Using PBE in VASP 6.6.1, we look for the biaxial strain in the (0001) plane that brings the volume per atom of PtRu5 (P-6m2) to 14.4 Å³, within 0.1 Å³. The set of possible runs is fixed: -0.75, 0, +0.75 and +1.5 %.

The first run, at -0.75 %, gives 13.9 Å³. The current value is too low. It is known that stretching a crystal usually gives it more volume, so +0.75 % is the sensible next step. The run at +0.75 % gives 14.2 Å³. A straight line through the last two runs reaches the target at about +1.75 %. The nearest available setting is +1.5 %, which gives 14.4 Å³. This meets the target of 14.4 Å³ within the tolerance, so no further runs are needed.